### Matching a desired volume per atom within crystals of space group Imm2

This study searches 9 crystals of space group Imm2 for a volume per atom of 20.44 Å³ within 0.30 Å³. Each candidate is evaluated in turn with PBE+U as implemented in VASP 6.6.1.

The candidates and their known values of the mean atomic mass are given in the following table.

```
candidate     mean atomic mass (u)
Eu4Dy6Si17                      76
TaMn2RuO8                       43
Gd3Al10Ga2                      59
CsVInO4                         52
Mn2Pb4Bi2O13                    75
Li2MnFeF7                       23
Na2Mn2F7                        26
Sr2CaV2O6                       38
RbVInO4                         45
```

The choice of candidates is guided by the observation, from earlier results for crystals of space group Imm2, that a higher mean atomic mass tends to coincide with a larger volume per atom.

For the first candidate, Na2Mn2F7, the calculated volume per atom is 13.95 Å³. As this falls short of the target, a crystal with a higher mean atomic mass is chosen next: Gd3Al10Ga2, with 59 u, which gives 20.29 Å³. The result agrees with 20.44 Å³ within the tolerance, so this crystal is the one sought.